Finding the biaxial strain in the (0001) plane at which VPt4Ge (P-6m2) has a desired density of states near the Fermi level

To establish the biaxial strain in the (0001) plane at which the density of states near the Fermi level of VPt4Ge (P-6m2) equaled 1.038 states/eV per atom to within 0.006 states/eV per atom, a series of LDA calculations was run in SIESTA. All calculations used structures previously relaxed with r2SCAN. Only the settings -2.4, -1.2, 0, +1.2 and +2.4 % were available for the calculations.

A first calculation was performed at 0 % and yielded 0.971 states/eV per atom.

As the value lay below the target and its dependence on the setting was not yet known, a second point at -2.4 % was calculated. It gave 1.042 states/eV per atom.

The target of 1.038 states/eV per atom was thus met within the tolerance, and no further runs were made.